Which of 10 crystals of two elements has a Young's modulus of 144 GPa, within 9 GPa? To answer this, the candidates are calculated one at a time with PW91 in SIESTA.

Below, the volume per atom of each candidate is given. All values stem from earlier calculations.

| candidate | structure | volume per atom (Å³) |
|---|---|---|
| NiCu3 | Cu3Au type | 11.5 |
| LiAg | CsCl type | 15.7 |
| AgAu3 | Cu3Au type | 18.2 |
| SrCl2 | fluorite | 29.1 |
| HfN | rock salt | 11.8 |
| LaH2 | fluorite | 15.1 |
| RuSi | P2_13 | 13.5 |
| ZnO | wurtzite | 12.2 |
| AgAu | P4/mmm | 18.0 |
| CdO | zinc blende | 17.0 |

For crystals of two elements, a larger volume per atom mostly goes with a lower Young's modulus. The search uses this as a guide.

The first candidate is LaH2. Its Young's modulus comes out as 86 GPa. The value is too low. So the search moves to a smaller volume per atom. The next candidate is ZnO (12.2 Å³), which gives 127 GPa. Since this is too low, NiCu3 is chosen next. Its volume per atom, 11.5 Å³, is smaller. It gives 140 GPa. The value is close enough to 144 GPa. This crystal is therefore the answer.